The aim is a crystal with a mean nearest-neighbour distance of 3.053 Å, within 0.040 Å, chosen from 14 crystals of three elements. Candidates are calculated one by one with WC in SIESTA 5.4.2. I already know the mean atomic mass of all candidates. Here it is:

\begin{tabular}{lrr}
\hline
candidate & structure & mean atomic mass (u) \\
\hline
NiCuSb2 & P-3m1 & 91.44 \\
YAgO2 & P-6m2 & 57.19 \\
GaInSb2 & P-4m2 & 107.02 \\
LaTaO4 & Cmc2\_1 & 63.98 \\
LaCoO3 & cubic perovskite & 49.17 \\
MnTlNi2 & Heusler & 94.18 \\
NiCu3As2 & P-4m2 & 66.53 \\
AlFe3C & Pm-3m & 41.31 \\
Zn3SeS2 & P3m1 & 56.54 \\
VW3O8 & Cmmm & 60.87 \\
LuCuS2 & P3m1 & 75.66 \\
Cd5SeS4 & Cm & 76.93 \\
Sc2InPd & F-43m & 77.79 \\
Sn3TeSe2 & P-3m1 & 106.95 \\
\hline
\end{tabular}

Earlier results tell me that, for crystals of three elements, the mean nearest-neighbour distance mostly follows the mean atomic mass. This guides which candidate I try next.

My first choice is NiCu3As2, with a result of 2.454 Å.

Too low, then. I move to Sn3TeSe2, whose mean atomic mass is higher at 106.95 u, and get 3.031 Å.

That meets the target 3.053 Å within the tolerance, so the search ends with this crystal.